Our aim is a strain normal to the plane of -0.69 % for AlGa3SbAs3 (P3m1), within 0.10 %. The setting to vary is the biaxial strain in the (10-10) plane, and each run is a PET-OMat-S calculation in UPET. Runs can be done at -2.4, -1.2, +1.2 and +2.4 %, but not at any setting in between or beyond.

The first run, at -1.2 %, gives 0.73 %.

The value we have is too high, and we know that a crystal that is stretched in a plane usually gets thinner across it. That points us to +1.2 %. This run gives -0.73 %.

That falls close enough to -0.69 %, and the search is done.